A crystal with the target minimum direct gap among crystals that contain gallium

Among 13 crystals that contain gallium, I searched for one with a minimum direct gap of 2.3 eV, to within 0.1 eV, calculating candidates one by one with optB86b-vdW in VASP. The crystal structures were relaxed beforehand with PBEsol, not with the method used here. Below are the candidates with their known mean atomic mass.

| candidate | structure | mean atomic mass (u) |
|---|---|---|
| AlGa3In2P6 | Cm | 54.3 |
| Ga2Tl2Te3Se | Fmm2 | 126.2 |
| Ga2O3 | R-3c | 37.5 |
| AlGaS3 | R-3 | 38.6 |
| GaAlN2 | P4/nmm | 31.2 |
| YScGaN3 | I4mm | 40.9 |
| Al2GaInP4 | R3m | 45.3 |
| GaInO3 | C2/m | 46.5 |
| Ga2O3 | C2/m | 37.5 |
| AlGa2In3P6 | P31m | 58.1 |
| GaIn6P7 | R3m | 69.7 |
| Al2Ga3Sb3As2 | Imm2 | 77.8 |
| Ga2In4As3P3 | Cm | 76.4 |

Earlier results for crystals that contain gallium show that those with a higher mean atomic mass mostly have a smaller minimum direct gap. I use this to guide the choice.

The first candidate is YScGaN3, and its minimum direct gap comes out as 0.7 eV. To bring the value up I go to a lower mean atomic mass: GaAlN2 at 31.2 u gives 2.3 eV. The result is close enough to 2.3 eV, which makes this the crystal I was after.